Which of 11 films that contain nitrogen has a band gap of 2.063 eV, within 0.070 eV? We calculate the band gap for one candidate at a time, with r2SCAN in the unnamed plane-wave code.

The table shows the mean nearest-neighbour distance for each candidate. These values come from earlier calculations.

| candidate | crystal structure | film | mean nearest-neighbour distance (Å) |
|---|---|---|---|
| Sc2InN3(10-10) | P-3m1 | 11.1 Å | 2.126 |
| InBSbN(11-20) | R3m | 9.0 Å | 1.839 |
| AlN(110) | zinc blende | 4.6 Å | 1.816 |
| Al2InN3(11-20) | P3m1 | 8.1 Å | 1.885 |
| Sc3Al2In5N10(010) | – | 8 Å, Al at the surface | 2.108 |
| Y2Sc3AlN6(010) | C2/m | 14.6 Å | 2.158 |
| NbWCN(11-20) | P3m1 | 8.7 Å | 2.120 |
| Sc2GaN3(100) | Cmc2_1 | 5.4 Å | 2.003 |
| ZnGeN2(11-20) | R3m | 6.4 Å | 1.834 |
| Sc2CN(110) | P4/mmm | 6.9 Å | 2.242 |
| Al3GaP2N2(11-20) | P3m1 | 5.2 Å | 2.024 |

We choose the next candidate with a rule from earlier results. For films that contain nitrogen, the band gap is mostly smaller when the mean nearest-neighbour distance is larger.

1. We begin with Sc2GaN3(100) and obtain 1.359 eV.
2. The result is too low. A crystal with a smaller mean nearest-neighbour distance should help. We choose Al2InN3(11-20), at 1.885 Å, and get 1.440 eV.
3. This is too low. So we pick a crystal with a smaller mean nearest-neighbour distance: AlN(110), with 1.816 Å. It gives 2.083 eV.

This crystal meets the target of 2.063 eV. The search ends after three runs.